Ta3Nb3CN5 (Cm): adjusting the biaxial strain in the (001) plane to obtain a set volume per atom

This search looked for the biaxial strain in the (001) plane that gave Ta3Nb3CN5 (Cm) a volume per atom of 10.77 Å³, within 0.02 Å³. The volume per atom was calculated with MACE-MPA-0, using MACE. Calculations could be done only for the settings -1.6, -0.8, 0, +0.8 and +1.6 %, and no values between or beyond these were available.

The first setting tried was -1.6 %, and the result was 10.68 Å³. At this point the value was too low. From physics, stretching a crystal usually gives it more volume. Following this, -0.8 % was run next and gave 10.78 Å³. As this was close enough to 10.77 Å³, the search was finished.